The question is at what strain along [001] under uniaxial stress the Fermi velocity of TiW3 (P2/m) equals 4.18 ×10⁵ m/s, give or take 0.01 ×10⁵ m/s. Each run is a PBE calculation in CP2K. The available settings are -1.5, -0.75, 0, +0.75 and +1.5 %, and no others.

The first run, at 0 %, gives 4.02 ×10⁵ m/s.
That falls short of the target. A second run at +0.75 % should show the direction, and it gives 3.95 ×10⁵ m/s.
Drawing a straight line through the last two results gives roughly -1.71 %. The nearest setting we can use is -1.5 %, and it gives 4.18 ×10⁵ m/s.
Close enough to the target of 4.18 ×10⁵ m/s. The search ends after three runs.

The table below lists every run so far, earliest first.

```
strain (%)  mean Fermi velocity (×10⁵ m/s)
0                                     4.02
0.75                                  3.95
-1.5                                  4.18
```